At which pressure does the mean nearest-neighbour distance of MgZnSe2 (R3m) reach 2.4355 Å, within 0.0030 Å? Calculations with PBEsol in VASP 6.6.1 answer this. Runs can only be done at 0, 1.5, 3, 4.5 and 6 GPa. Nothing in between is available.

Starting at 0 GPa, the calculation returns 2.4735 Å. We know that pressure usually brings the atoms closer together. With the value so far too high, the next setting to try is 3 GPa. It gives 2.4365 Å. This lies within the tolerance, and the search ends.